# Tuning the ionisation energy of Ge (P6_3/mmc) by thickness of a hydrogen-capped film with (11-20) faces

At which thickness of a hydrogen-capped film with (11-20) faces does the ionisation energy of Ge (P6_3/mmc) reach 5.038 eV, within 0.030 eV? This is determined by calculations with HSE06 in VASP 6.6.1. The calculations used structures previously relaxed with PBEsol. The available settings are limited to 6, 8, 10 and 12 Å.

Starting at 12 Å, a value of 4.732 eV is found. The first run was made at an end of the available range and gave a value that was too low, so only settings on one side remain. 10 Å was run next and gave 4.864 eV. Right direction, too short a step. A run further on, at 8 Å, gives 5.053 eV. This falls within the tolerance, so no further settings were tried.